The task is to find which of 9 films that contain zinc has a work function of 4.78 eV, within 0.03 eV. We calculate the work function for one candidate at a time with PBEsol in Quantum ESPRESSO 7.5. The table below lists the mean nearest-neighbour distance of each candidate, taken from earlier calculations.

\begin{tabular}{lrrr}
\hline
candidate & crystal structure & film & mean nearest-neighbour distance (Å) \\
\hline
MgZn2(10-10) & P6\_3/mmc & 8.9 Å & 2.68 \\
Zr2ZnPt(110) & P4mm & 9.5 Å & 2.72 \\
ZnSnSb2(001) & P-4m2 & 18.8 Å & 2.87 \\
Mg5Zn3Cu2O10(001) & – & 11 Å, Cu at the surface & 2.10 \\
CaHfZnIr(110) & F-43m & 7.0 Å & 2.73 \\
ZnSiP2(11-20) & R3m & 5.7 Å & 2.23 \\
MnZn(110) & CsCl type & 10.4 Å & 2.54 \\
NbZn2Fe(110) & P4/mmm & 5.8 Å & 2.56 \\
MgZnAu2(110) & – & 9 Å, Zn at the surface & 2.73 \\
\hline
\end{tabular}

Among films that contain zinc, a larger mean nearest-neighbour distance mostly goes with a smaller work function, according to earlier results. That helps us decide which candidate to try. First we calculate MgZn2(10-10) and get 3.95 eV. Since the result is too low, the next candidate should have a smaller mean nearest-neighbour distance. We take ZnSiP2(11-20) (2.23 Å) and get 5.49 eV. To bring the result down, we choose NbZn2Fe(110), whose mean nearest-neighbour distance of 2.56 Å is larger. Its result is 4.28 eV. The value is below the target, so we go to a smaller mean nearest-neighbour distance. MnZn(110), with 2.54 Å, gives 4.75 eV. We found it: MnZn(110) comes out at 4.75 eV, within tolerance, after four runs.